Screening selenium vacancies by defect formation energy

Which of the 10 selenium vacancies has a defect formation energy of 2.80 eV, within 0.04 eV, is found by calculating candidates in turn with rVV10 in the unnamed plane-wave code. From earlier calculations, the maximum shift of a host atom of every candidate is known. The values are:

\begin{tabular}{lrrr}
\hline
candidate & crystal structure & defect & max. shift of a host atom (Å) \\
\hline
ZrTaSn2Se8 & P2/m & Se vacancy (next to 2 Sn and 1 Ta), cell of 35 atoms & 0.499 \\
WMoSe3S & P3m1 & Se vacancy (site 3 of 3), cell of 23 atoms & 0.041 \\
MoSe2 & R3m & Se vacancy (site 1 of 2), cell of 35 atoms & 0.105 \\
W2Mo2Se5S3 & P3m1 & Se vacancy (site 1 of 5), cell of 35 atoms & 0.065 \\
Hf2TeSeS2 & P3m1 & Se vacancy, cell of 23 atoms & 0.044 \\
NbWTeSe3 & P3m1 & Se vacancy (site 2 of 3), cell of 23 atoms & 0.327 \\
W4Te3Se5 & Cm & Se vacancy (site 3 of 5), cell of 23 atoms & 0.191 \\
AlGa7Se5S3 & P3m1 & Se vacancy (site 1 of 5), cell of 47 atoms & 0.325 \\
Ge8Te3Se3S2 & Pm & Se vacancy (site 2 of 3), cell of 31 atoms & 0.491 \\
NbW3Se8 & Pmm2 & Se vacancy (site 1 of 4), cell of 23 atoms & 0.258 \\
\hline
\end{tabular}

Among selenium vacancies, a larger maximum shift of a host atom has mostly gone with a lower defect formation energy in earlier results. The search uses this as a guide. For the Se vacancy in MoSe2, the first candidate, the calculated defect formation energy is 2.65 eV. Too low. Next is a crystal with a smaller maximum shift of a host atom, namely the Se vacancy in W2Mo2Se5S3 (0.065 Å), which gives 2.63 eV. The Se vacancy in W2Mo2Se5S3 breaks the rule of thumb: its result is further from the target. Other factors than the maximum shift of a host atom matter here. The search continues. To raise the result, the Se vacancy in WMoSe3S is taken next, with a smaller maximum shift of a host atom of 0.041 Å. It gives 2.77 eV. This is the crystal that was looked for. The search took three runs.